**How I picked one of the crystals that contain hafnium for its density**

I searched 12 crystals that contain hafnium for a density of 8.366 g/cm³, with a tolerance of 0.200 g/cm³, calculating one candidate at a time with PBE in the unnamed code. I started from the mean atomic mass, which is known for all candidates:

```
candidate               mean atomic mass (u)
BaHfFe2O6 (P4/mmm)                     52.35
Ba4Hf2TiNbO12 (I4/mmm)                 61.95
HfAlWC (R3m)                          100.33
Hf2Ta3MnSb2 (Pm)                      149.79
ZrHfCd2O6 (Fm-3m)                      59.05
HfTi3O8 (Immm)                         37.51
Ba2HfTiO6 (Amm2)                       59.70
HfC (P6_3mc)                           95.25
HfTi2Ge3O9 (P4mm)                      42.41
KLaHf2O6 (Pmm2)                        63.10
HfTiSbP (P6_3mc)                       94.77
Hf2TiNbO8 (C2/m)                       52.15
```

I chose the next candidate using a trend from earlier results: for crystals that contain hafnium, a higher mean atomic mass mostly means a higher density.

For Ba2HfTiO6, my first candidate, the density is 6.964 g/cm³. To bring the value up, HfTiSbP is chosen for its higher mean atomic mass (94.77 u). Result: 8.097 g/cm³. Fitting a straight line to the last two results, the target should be at a mean atomic mass of roughly 103.10 u. The closest remaining candidate is HfAlWC (100.33 u), which gives 11.094 g/cm³. With the value too high, the next candidate is HfC, with a lower mean atomic mass (95.25 u). It yields 10.030 g/cm³. I'm wrapping this up after four runs without finding a suitable crystal. The results and the search rule both put the mean atomic mass I need between 94.77 u and 95.25 u, with 8.366 g/cm³ as the goal. Of the remaining candidates, none lies in that interval. The best I have is HfTiSbP, which came out at 8.097 g/cm³.